### Finding the biaxial strain in the (0001) plane that gives SiC (P3m1) the wanted electronic permittivity

The goal is an electronic permittivity of 6.662 for SiC (P3m1), with a tolerance of 0.010, and the setting we vary is the biaxial strain in the (0001) plane. Each run is an r2SCAN calculation in the unnamed code. Runs exist for -2.4, -1.2, 0, +1.2 and +2.4 %. Those are the only settings we can pick from.

We start at 0 % and get 6.613.

The result is too low. To find out which direction helps, we make a second run at +2.4 %, which comes out at 6.734.

If we draw a straight line through the last two runs, it reaches the target at about +1.0 %. The nearest setting we can use is +1.2 %, and that gives 6.668.

That is within the tolerance, so the search ends here, after three runs.